# Screening indium-doped crystals by change in volume per atom

Problem: which of 13 indium-doped crystals has a change in volume per atom of 4.089 %, within 0.200 %? The change in volume per atom is calculated with PBEsol in the unnamed code, one candidate at a time.

Given data: the distance to the site's neighbours of every candidate, taken from earlier calculations.

<table>
<tr><th>candidate</th><th>crystal structure</th><th>defect</th><th>mean distance to neighbours (Å)</th></tr>
<tr><td>ZnCu2GeS4</td><td>Pmn2_1</td><td>In-doped, cell of 32 atoms</td><td>2.45</td></tr>
<tr><td>GaCo</td><td>CsCl type</td><td>In-doped, cell of 32 atoms</td><td>2.55</td></tr>
<tr><td>Sn3PbTe4</td><td>Cmmm</td><td>In-doped, cell of 32 atoms</td><td>3.12</td></tr>
<tr><td>Na3Sn</td><td>I4/mmm</td><td>In-doped, cell of 32 atoms</td><td>3.43</td></tr>
<tr><td>CrReO4</td><td>P-43m</td><td>In-doped, cell of 48 atoms</td><td>2.36</td></tr>
<tr><td>CaSO4</td><td>Cmcm</td><td>In-doped, cell of 48 atoms</td><td>2.50</td></tr>
<tr><td>CuAg2Sn</td><td>Pmn2_1</td><td>In-doped, cell of 32 atoms</td><td>2.87</td></tr>
<tr><td>PbTiO3</td><td>P4mm</td><td>In-doped, cell of 30 atoms</td><td>2.56</td></tr>
<tr><td>SiGe4Sn5</td><td>R3m</td><td>In-doped, cell of 30 atoms</td><td>2.75</td></tr>
<tr><td>YAl3B4O12</td><td>R32</td><td>In-doped, cell of 40 atoms</td><td>1.96</td></tr>
<tr><td>Zn7TeSe2S4</td><td>R3m</td><td>In-doped, cell of 42 atoms</td><td>2.67</td></tr>
<tr><td>SiGe3</td><td>P-4m2</td><td>In-doped, cell of 64 atoms</td><td>2.56</td></tr>
<tr><td>MgZnO2</td><td>P4/mmm</td><td>In-doped, cell of 32 atoms</td><td>2.20</td></tr>
</table>

To choose the next candidate, use the trend seen earlier for indium-doped crystals: those with a larger distance to the site's neighbours mostly have a smaller change in volume per atom.

The search begins with In-doped CaSO4, which gives 0.982 %. To bring the value up, In-doped YAl3B4O12 is taken next, since its distance to the site's neighbours is smaller (1.96 Å). The result is 4.965 %. Drawing a straight line through the last two results gives a distance to the site's neighbours of about 2.08 Å for the target. Next, then, is In-doped MgZnO2 (2.20 Å), with 4.039 %. Here the crystal meets the target of 4.089 %, and no further candidates need checking.